## Target minimum direct gap of KSi2BO6 (P2_12_12_1) and the corresponding pressure

For KSi2BO6 (P2_12_12_1), the pressure that brings the minimum direct gap to 6.637 eV within 0.020 eV was sought through calculations with r2SCAN in VASP 6.6.1. Runs are restricted to the settings 0, 1.5, 3 and 4.5 GPa.

A first run was made at 0 GPa and gave 6.236 eV. Since the first run, at the outermost setting, gave too low a value, only one direction was left open. Accordingly, 3 GPa was examined next, and 6.513 eV was obtained. A straight line through the last two runs reaches the target at about 4.3 GPa. The nearest available setting, 4.5 GPa, gave 6.634 eV. As this falls within the tolerance, no further settings were examined.